We want to find the strain along [001] under uniaxial stress at which Sn5O6 (P2_1/c) has a volume per atom of 17.693 Å³, with a tolerance of 0.010 Å³. To do this, we run MACE-MPA-0+D3(BJ) calculations in MACE 0.3.16 at several settings. The available settings are -2, -1, 0, +1 and +2 %. Any answer therefore has to be one of these values.

We begin at -2 % and obtain 17.613 Å³. The result so far is too low. Since stretching a crystal usually gives it more volume, the next setting should lie on the side that corrects this, so we ran -1 %, which gave 17.663 Å³. Assuming the result changes linearly through the last two runs, the target lies at about -0.4 %. Using the nearest possible setting, 0 %, we obtain 17.711 Å³. Neither -1 % nor 0 % gives a result within the tolerance, although the target of 17.693 Å³ lies between them and they are neighbours among the available settings. We therefore take 0 % as the closest, with 17.711 Å³. If the result changed linearly between the two, the target would be reached at about -0.4 %.